Which of 14 crystals that contain carbon has a minimum direct gap of 4.1 eV, within 0.2 eV? The minimum direct gap was calculated with PBE in CP2K, one candidate at a time. Structures were relaxed with PBEsol first, and the properties were then calculated on those fixed structures with a different method.

We already know the mean atomic mass for all candidates, as shown below.

| candidate | structure | mean atomic mass (u) |
|---|---|---|
| SiC7 | P3m1 | 14 |
| SrC2N2O2 | C2/c | 25 |
| Si3SnC4 | P3m1 | 31 |
| Al2CS | P3m1 | 25 |
| Si3CO8 | C2 | 19 |
| HfC5N8 | I-4 | 25 |
| SiGe2CN4O2 | P1 | 27 |
| CdCO3 | R-3c | 34 |
| CO2 | P6_3/mmc | 15 |
| SiSnC2 | P3m1 | 43 |
| GeSe4C | C2/m | 67 |
| Rb4PdPtC4 | C2/m | 69 |
| Si7PbC8 | P3m1 | 31 |
| SiCO4 | P6_3 | 17 |

Earlier results for crystals that contain carbon show that those with a higher mean atomic mass mostly have a smaller minimum direct gap. This guides the choice of the next candidate.

Starting with GeSe4C, the calculated minimum direct gap is 0.6 eV. The value falls short, which points to a crystal with a lower mean atomic mass. Next is Si3SnC4 (31 u), giving 2.8 eV. The result lies below the target. We therefore moved to a lower mean atomic mass and tried Si3CO8 (19 u), which gives 6.4 eV. Drawing a straight line through the two most recent results gives a mean atomic mass of roughly 27 u. Among those left, SiGe2CN4O2 (27 u) is nearest, and its result is 3.9 eV. The search is finished: this is the crystal that was sought, found after four runs.